The goal is a band gap of 1.3 eV, within 0.1 eV, among 10 crystals that contain bismuth. We calculate candidates one by one with PBEsol in FLEUR. We relax the crystal structures with PBE before these calculations.

Below, each candidate comes with its known mean atomic mass.

```
candidate          mean atomic mass (u)
GeBi2Te4 (R-3m)                   143.0
SrBiBrO2 (Cmcm)                    81.7
SrHgBi (P6_3/mmc)                 165.7
AlFeBi2O6 (R-3)                    59.7
SrAuBi (P6_3/mmc)                 164.5
Ga3Au3Bi2 (Pmm2)                  152.3
SrCuBiO3 (Cmcm)                    68.0
Rb6BiAs (P4/mmm)                   99.6
Cs2NaBiF6 (Fm-3m)                  61.2
Ge2Bi2Te5 (Cm)                    133.5
```

Among crystals that contain bismuth, a higher mean atomic mass mostly goes with a smaller band gap, according to earlier results. This guides which candidate we try.

For GeBi2Te4, the first candidate, we get 0.0 eV. We need a higher result, so we take Ge2Bi2Te5, with a lower mean atomic mass of 133.5 u. The calculation gives 0.3 eV. Fitting a straight line to the last two results gives about 101.8 u for the mean atomic mass. The closest candidate left is Rb6BiAs (99.6 u), which yields 0.0 eV. Contrary to the rule of thumb, the value for Rb6BiAs lies further off, so the mean atomic mass is not the whole story. Since the value is too low, we try SrCuBiO3, which has a lower mean atomic mass (68.0 u). It gives 1.3 eV. This crystal meets the target of 1.3 eV, so the search ends after four runs.